# The biaxial strain in the (110) plane at which SiGe2 (I-4m2) reaches a desired volume per atom

We look for the biaxial strain in the (110) plane that brings the volume per atom of SiGe2 (I-4m2) to 22.00 Å³, within 0.05 Å³, using Tersoff calculations in LAMMPS 22 Jul 2025. Each candidate setting must come from this list: -2, -1, 0, +1 and +2 %.

We start at 0 % and obtain 21.71 Å³. The current value is too low. It is known that stretching a crystal usually gives it more volume, so the search shifts to +2 % and finds 22.25 Å³.

A linear estimate from the last two results points to about +1.1 %. We run the closest setting, +1 %, and get 21.98 Å³. This result lies close enough to the target of 22.00 Å³, and the search ends after three runs.

The table below lists every run described above, in the order we carried them out.

```
strain (%)  volume per atom (Å³)
0                          21.71
2                          22.25
1                          21.98
```